The volume per atom of B6PN5 (Cm) should come to 6.73 Å³, within 0.02 Å³. I searched for the biaxial strain in the (010) plane that does this, using MACE-MPA-0 in MACE. We can only run it at -2, -1, 0, +1 and +2 %.

The starting point was +1 %, which gave 7.04 Å³. So far the value is too high. Since stretching a crystal usually gives it more volume, the next setting should be 0 %. It gives 6.94 Å³. A straight line through the two latest results hits the target near −2.1 %. The nearest setting is −2 %, and there the result was 6.74 Å³. This lies within the tolerance of the target. The search took three runs.